The aim is to find the biaxial strain in the (111) plane at which InP (zinc blende) has a volume per atom of 24.8 Å³, within 0.1 Å³. The volume per atom is calculated with PBEsol in Quantum ESPRESSO. Calculations are available only at -1.5, -0.75, 0, +0.75 and +1.5 %.

A first calculation at 0 % gives 25.3 Å³.

Given that stretching a crystal usually gives it more volume and that the present value is too high, the next run uses -1.5 %. Its result is 24.8 Å³.

With this result inside the tolerance, the search is complete after two runs.